The target is a volume per atom of 8.547 Å³ for LiF (rock salt), to within 0.008 Å³. The setting varied is strain along [001] under uniaxial stress, and each run uses PBE in ABINIT. The data cover the settings 0, +1, +2 and +3 % and no others.

Starting at 0 % yields 8.452 Å³. So far the result is too low, and stretching a crystal usually gives it more volume. The search therefore moves to +1 %, which gives 8.488 Å³.

The last two runs, joined by a straight line, point to roughly +2.6 %. +3 % is the closest setting available and yields 8.565 Å³. Between +1 % and +3 % the target must be crossed. At +2 %, in that interval, the result is 8.526 Å³. No setting meets the target. Neighbouring settings +2 % and +3 % give results on either side of 8.547 Å³, both outside the tolerance. Of the two, +3 % comes closest with 8.565 Å³, and a linear interpolation places the target at about +2.5 %.

Listed in order of execution, the runs are as follows.

| strain (%) | volume per atom (Å³) |
|---|---|
| 0 | 8.452 |
| 1 | 8.488 |
| 3 | 8.565 |
| 2 | 8.526 |